To pin down the pressure at which ZrHf2TiO8 (Cm) had a lattice parameter b of 3.9635 Å, within 0.0020 Å, a series of PET-OMat-S runs was made in UPET. Only a fixed set of settings was available for the simulations: 0, 2, 4 and 8 GPa.

At 0 GPa, the starting point, the result was 3.9744 Å. With the current value too high, the search drew on a basic fact: pressure usually shortens the lattice parameters. Following it, the next run was made at 2 GPa and gave 3.9636 Å. This result fell within the tolerance, so no further runs were needed. In all, the search took two runs.